We want the volume per atom of Mg2SiGeN4 (Pc) to equal 11.37 Å³, within 0.01 Å³. The setting we vary is the strain along [100] under uniaxial stress. Each run is a PET-OMAD-S calculation in UPET 0.3.1. Only the following settings can be chosen for a run: 0, +1.2, +2.4 and +3.6 %.

At +1.2 %, the first calculation yields 11.30 Å³. The current value is too low. Here the physics helps, since stretching a crystal usually gives it more volume. The next setting is therefore +2.4 %. It gives 11.37 Å³. We have hit the target within the tolerance. The search is over.